# Looking through crystals that contain gallium for the minimum direct gap we are after

The search runs over 15 crystals that contain gallium. The target minimum direct gap is 1.1 eV, within 0.2 eV. One candidate at a time gets an HSE03 calculation in the unnamed plane-wave code. The structures were relaxed beforehand. That was done with PBE.

We do know the mean atomic mass of every candidate. The table lists it:

```
candidate,structure,mean atomic mass (u)
Sc3AlGaN5,R3m,30.2
ScAlGa2N4,P-42m,33.4
GaPO4,P3_121,27.4
YGa2N3,P-3m1,45.1
GaInAg2O4,P-6m2,58.0
GaInN2,I-42d,53.1
GaInO3,Cm,46.5
GaBP2,P3m1,35.6
GaInN2,R-3m,53.1
ScGaInN3,I4mm,45.3
Ga2S3,R-3,47.1
ScAl3Ga2N6,P3m1,29.1
GaInCu2O4,P-6m2,47.0
Zn4GaInO7,P6_3/mmc,42.9
YAl6GaO12,P1,25.6
```

Here is a rule of thumb for crystals that contain gallium. When the mean atomic mass is higher, the minimum direct gap is mostly smaller. Earlier results support this, and we use it to choose.

We calculate ScAl3Ga2N6 first and get 3.9 eV. Above target. We go to Ga2S3, with its higher mean atomic mass of 47.1 u, and get 1.2 eV. That result falls inside the tolerance. The search ends here with this crystal, after two runs.